Strain normal to the plane of Al3As2P (P3m1) as a function of biaxial strain in the (10-10) plane

Search over biaxial strain in the (10-10) plane for Al3As2P (P3m1). Goal: strain normal to the plane = −1.32 % within 0.10 %. Runs: PBEsol, GPAW. Runs are available only at -2, -1, +1 and +2 %.

Start at −1 %. Result: 0.71 %. The result is too high, and a crystal that is stretched in a plane usually gets thinner across it. That points to +2 %, which was run next and gives −1.34 %. That meets the tolerance. No further runs needed.